The question here is which of 11 crystals of space group P2/m that contain oxygen has a density of 7.018 g/cm³, to within 0.200 g/cm³. I calculated the density of the candidates one after another with LDA, using SIESTA 5.4.2.

For all candidates the mean atomic mass is available beforehand. I list it in the following table.

```
candidate,mean atomic mass (u)
WMo3O8,50
NaZnO4,25
Ru3WO8,51
BaSrTl4O4,111
Ta3WO8,71
Nb2O5,38
GaCd4CuO6,57
Ir3WO8,74
TaVO5,45
HfSn3O8,55
TaNb3O8,49
```

Within crystals of space group P2/m that contain oxygen, earlier calculations show that the density mostly rises together with the mean atomic mass, such that a higher mean atomic mass means a higher density. The search followed this trend.

The first candidate was TaVO5, for which I obtained a density of 6.238 g/cm³.

The result lies below the target, which calls for a higher mean atomic mass. I took Ru3WO8, at 51 u, and its calculation gave 8.211 g/cm³.

A straight line through the last two results puts the target at a mean atomic mass of about 47 u. Of the remaining candidates, TaNb3O8 comes closest, at 49 u, and it gave 7.103 g/cm³.

The crystal thus meets the criterion, and the search was complete after three runs.